To establish the biaxial strain in the (001) plane that gives ZrTiV2Co4Si4 (Pm) a density of 6.447 g/cm³, within 0.020 g/cm³, a series of r2SCAN calculations is run in the unnamed plane-wave code. Calculations are available only at -2, -1, 0, +1 and +2 %.

Initially, a run is made at −2 %. It returns 6.557 g/cm³.

The value obtained so far is too high. Since stretching a crystal usually lowers its density, the next setting is 0 %, which gives 6.400 g/cm³.

On a linear estimate from the last two points, the target would be met at about −0.6 %. A run at −1 %, the nearest setting available, gives 6.479 g/cm³.

The target of 6.447 g/cm³ lies between the results for −1 % and 0 %, which are neighbouring settings, but neither result is within the tolerance. The closer of the two is −1 %, with 6.479 g/cm³. Linear interpolation between the two results reaches the target at about −0.6 %.